## Data on MoTeS (single layer): lattice parameter a versus share of Mo replaced by W

The aim here is to find the share of Mo replaced by W at which the lattice parameter a of MoTeS (single layer) reaches 3.370 Å within 0.001 Å, using Stillinger-Weber calculations in LAMMPS. Runs are available at 0, 33.3, 66.7 and 100 % and at no other settings, which means the setting in question can only be one of these.

The initial run is made at 66.7 % and gives 3.355 Å.
Being too low, this value calls for a second run to settle the direction, made at 33.3 % and giving 3.362 Å.
The last step went in the right direction but not far enough, so the next run goes further, to 0 %, and gives 3.370 Å.
Since the value is within the tolerance, the search ends at this run, having used three runs in total.